### Finding the share of K replaced by W that brings K (bcc) to a chosen mean nearest-neighbour distance

To find where the mean nearest-neighbour distance of K (bcc) comes to 2.8296 Å, within 0.0400 Å, we vary the share of K replaced by W and calculate each setting with PBEsol in Quantum ESPRESSO. Each candidate setting must come from this list: 0, 50, 75 and 100 %.

A first calculation at 100 % yields 2.7299 Å.

The search starts at an extreme setting, and the value there is too low. That leaves only one direction to go. Setting 75 % comes next and yields 2.8175 Å. The value falls inside the tolerance around the target, which ends the search after two runs.